**Finding the biaxial strain in the (001) plane that gives RuO2 (rutile) a set mean nearest-neighbour distance**

Which biaxial strain in the (001) plane gives RuO2 (rutile) a mean nearest-neighbour distance of 1.9195 Å, within 0.0020 Å? Each run is a PBEsol calculation in VASP. Runs are limited to -3, -2, -1 and 0 %.

The first run, at 0 %, gives 1.9332 Å. The value so far is too high. Since stretching a crystal usually moves its atoms apart, the next setting is −2 %, which gives 1.9079 Å. From a linear estimate, the target lies at about −1.1 %. Running the nearest setting, −1 %: 1.9206 Å. This meets the target within the tolerance, and no further runs are needed.